The task: find the strain along [001] under uniaxial stress at which NaSn3 (Cu3Au type) has a volume per atom of 25.64 Å³, within 0.02 Å³. We use PBEsol in VASP 6.6.1 for each run. Keep the available settings in mind. They are -2.4, -1.2, 0, +1.2 and +2.4 %, and nothing in between.

The first run, at 0 %, gives 25.59 Å³. With the value too low, we look to what we know: stretching a crystal usually gives it more volume. This points to +1.2 %, which gives 25.68 Å³. So no setting hits the target. The target, 25.64 Å³, falls between the results for 0 % and +1.2 %, two neighbouring settings, but both miss by more than the tolerance. The best we have is +1.2 %, which gives 25.68 Å³. A straight line between the two results would reach the target near +0.7 %.